There are 13 candidates, all of them crystals that contain scandium. We want one with an effective electron mass of 2.125 mₑ, accurate to 0.080 mₑ. The calculations use r2SCAN+D3(BJ)-ATM, run in the unnamed plane-wave code.

For each candidate, the band gap is known from earlier work. We list them here.

```
candidate             band gap (eV)
ScAuF4 (Cmmm)                   1.2
ScAlO3 (R3c)                    5.3
LiScO2 (P6_3/mmc)               4.4
ScAlGa4N6 (Cm)                  2.9
Sc2SiGeO7 (Cm)                  5.1
ScIn5N6 (P31m)                  1.0
YScInN3 (Imm2)                  1.6
LaSc2BiO6 (R3)                  3.4
LaLuSc2O6 (R3)                  4.9
Sc4InN5 (I4/m)                  1.3
BaCaScTaO6 (F-43m)              3.7
Sc3InO6 (R-3)                   4.6
Sc3Al3In5BN12 (P31m)            1.4
```

Among crystals that contain scandium, a larger band gap mostly goes with a larger effective electron mass. This is known from earlier results. It helps us choose the next candidate. A first calculation for Sc4InN5 yields an effective electron mass of 0.527 mₑ. That value is too low. A larger band gap should help, so we try LiScO2 (4.4 eV). The result is 0.600 mₑ. Too low. Next comes ScAlO3, with a larger band gap of 5.3 eV. It yields 3.165 mₑ. From the last two points, a straight line predicts a band gap of roughly 4.9 eV. The nearest remaining crystal is LaLuSc2O6, with 4.9 eV. It yields 1.780 mₑ. The linear estimate gives a band gap of 5.0 eV. The best match left is Sc2SiGeO7, at 5.1 eV. The calculation gives 2.163 mₑ. The result agrees with the target 2.125 mₑ within the tolerance. The search ends with this crystal after five runs.